The volume per atom of MgSnAs2 (R3m) depends on the strain along [11-20] under uniaxial stress. Runs with PBEsol in VASP are used to find where it comes to 27.45 Å³, within 0.01 Å³. Runs can only be done at -1.5, -0.75, 0, +0.75 and +1.5 %. Nothing in between is available.

At -0.75 %, the first calculation yields 27.51 Å³. The value so far is too high. Since stretching a crystal usually gives it more volume, the next run moves to -1.5 %, which gives 27.45 Å³. The target of 27.45 Å³ is met within the tolerance, and the search finishes after two runs.